# Finding the pressure at which CsF (rock salt) reached a chosen mean nearest-neighbour distance

For CsF (rock salt), we looked for the pressure at which the mean nearest-neighbour distance was 2.87 Å, give or take 0.01 Å. We ran PBEsol in GPAW at one setting after another. We restricted ourselves to 0, 1, 2, 3 and 4 GPa, because no calculations could be carried out at any other setting.

Our first run was at 1 GPa. It gave 2.95 Å. At this point the value was too high. We knew that pressure usually brings the atoms closer together, so we chose 2 GPa as the next setting, on the side that this pointed to. It gave 2.92 Å. The last two runs defined a straight line, which met the target at about 3.7 GPa. We chose 4 GPa as the nearest setting, and it gave 2.87 Å. Since this was close enough to the target of 2.87 Å, no further runs were needed.

Here are all of the runs from this walkthrough, listed in the order they were made.

\begin{tabular}{lr}
\hline
pressure (GPa) & mean nearest-neighbour distance (Å) \\
\hline
1 & 2.95 \\
2 & 2.92 \\
4 & 2.87 \\
\hline
\end{tabular}